Locating a target maximum gap near the Fermi level within point defects in crystals that contain aluminium

Among 11 point defects in crystals that contain aluminium, one with a maximum gap near the Fermi level of 3.16 eV, within 0.10 eV, is sought. The maximum gap near the Fermi level is calculated for one candidate at a time at the PBEsol level with the unnamed plane-wave code.

Values of the distance to the site's neighbours from earlier calculations are given below for all candidates.

```
candidate   crystal structure                                                               defect  mean distance to neighbours (Å)
AlGa5P6                  C222                                           Si-doped, cell of 24 atoms                             2.38
BaAl2Se2S2               Cccm                                            O-doped, cell of 28 atoms                             1.79
Al2SiGeO7                  Cm                                                              3.57% F                             1.69
Al3GaO6                    Cm                                           Zn-doped, cell of 30 atoms                             2.08
Li2AlGaO4              C222_1                                           Zn-doped, cell of 32 atoms                             2.03
AlGaIn2P4                  Cm                        25% Si, −2% biaxial strain in the (001) plane                             2.32
Al4Bi2O9                 Pbam                                           Sb-doped, cell of 30 atoms                             2.12
AlCuSe2                 I-42d                                            S-doped, cell of 32 atoms                             2.28
Al2Ga2As3P              P-4m2  Pb-doped, +0.5% biaxial strain in the (001) plane, cell of 32 atoms                             2.73
Al2AsP                   P3m1                                            C-doped, cell of 48 atoms                             2.02
AlIn5AsP5                P3m1                                           Ga-doped, cell of 48 atoms                             2.45
```

Earlier results for point defects in crystals that contain aluminium show that a larger distance to the site's neighbours mostly goes with a smaller maximum gap near the Fermi level, and this trend is used to guide the choice of candidates.

Calculation of the first candidate, Ga-doped AlIn5AsP5, gives 0.40 eV. As the result is too low, O-doped BaAl2Se2S2 is calculated next, its distance to the site's neighbours of 1.79 Å being smaller. It yields 3.17 eV. This result is within the tolerance, so this crystal was identified as the one sought.